To find out at which biaxial strain in the (10-10) plane the mean nearest-neighbour distance of TiMoN2 (P3m1) equals 2.112 Å to within 0.002 Å, a series of PBEsol calculations was run in Quantum ESPRESSO 7.5. Only the settings -4.5, -3, -1.5 and 0 % were available for the runs.

At 0 %, the first calculation gives 2.129 Å. It is known that stretching a crystal usually moves its atoms apart. As the current value was too high, this pointed towards -3 %, and that run returned 2.095 Å. From a linear estimate based on the last two runs, the target should be reached at about -1.5 %. Running at the nearest available setting, -1.5 %, gives 2.111 Å. This value is sufficiently close to the target, and so no further runs were needed.